Finding the uniaxial strain along x that gives InSb (zinc blende) a chosen shortest interatomic distance

The task is to find the uniaxial strain along x at which InSb (zinc blende) has a shortest interatomic distance of 2.824 Å, within 0.002 Å. Calculations with r2SCAN, run in the unnamed code, provide the answer. The available runs cover -3.61, -1.56, -1.16, 0 and +0.17 % and nothing in between.

We start at 0 % and obtain 2.839 Å.

It is known that stretching a crystal usually moves its atoms apart. With the current value too high, the search moves to −1.56 % and obtains 2.824 Å.

With the target reached within the tolerance, no further runs are needed. In total the search took two runs.